## Search for a target electronic permittivity among crystals that contain titanium

The aim is to identify, among 12 crystals that contain titanium, a crystal whose electronic permittivity is 12.8 to within 0.2. Candidates are calculated one after another with PBEsol using Quantum ESPRESSO 7.5. Before the present calculations, each structure was relaxed with PBE. Earlier calculations give the following values of band gap for the candidates.

```
candidate	structure	band gap (eV)
BaTiO3	P4mm	1.773
TiSiC2	P3m1	1.073
BaTiO3	cubic perovskite	1.711
NaTiTlF6	F-43m	3.816
PbTiO3	Amm2	2.154
TiO2	P6_222	3.323
BaSrTi2O6	I4mm	1.804
PbTiO3	P4mm	1.906
SrTiO3	cubic perovskite	1.782
BaTiO3	Amm2	2.344
CaTiO3	Amm2	2.310
HfTiO4	F-43m	4.016
```

Earlier results for crystals that contain titanium show that those with a larger band gap mostly have a lower electronic permittivity. This guides the choice of the next candidate.

1. Calculated first, CaTiO3 has an electronic permittivity of 5.6.
2. This result is too low. A crystal with a smaller band gap is therefore next. This is TiSiC2, with a band gap of 1.073 eV. It gives 12.9.

This value lies within the tolerance, which identifies the crystal sought. The search stops after two runs.